There are 17 crystals of space group P-3m1 to choose from. The aim is a density of 3.0 g/cm³, within 0.2 g/cm³. Candidates are calculated one after the other with HSE06 in the unnamed plane-wave code. The mean atomic mass requires no new calculation. The table shows it for every candidate.

| candidate | mean atomic mass (u) |
|---|---|
| CaCu2Te2 | 84 |
| BaSrCa2Nb2O9 | 42 |
| In3Ni2 | 92 |
| BaMg2As2 | 67 |
| Gd2O3 | 72 |
| ZrTiC2 | 41 |
| Zr2Nb4C3 | 66 |
| Ba3Zr2HfO9 | 61 |
| HgPb2SeS2 | 126 |
| Ca2SF2 | 30 |
| Ta2VC3 | 75 |
| Mg2TaO3 | 46 |
| Nb4V2C3 | 57 |
| Cu2Sn3 | 97 |
| VMo3N4 | 49 |
| SrPbO2 | 82 |
| SrCa3Nb2O9 | 36 |

The choice is guided by a trend. For crystals of space group P-3m1, those with a higher mean atomic mass mostly show a higher density. The search starts with Gd2O3, which gives 8.5 g/cm³. The value is too high. A lower mean atomic mass is called for, so SrCa3Nb2O9 comes next (36 u). The result is 4.0 g/cm³. Too high. We move to a lower mean atomic mass and select Ca2SF2, with 30 u. There the value is 2.9 g/cm³. The search is complete after three runs. This is the crystal sought.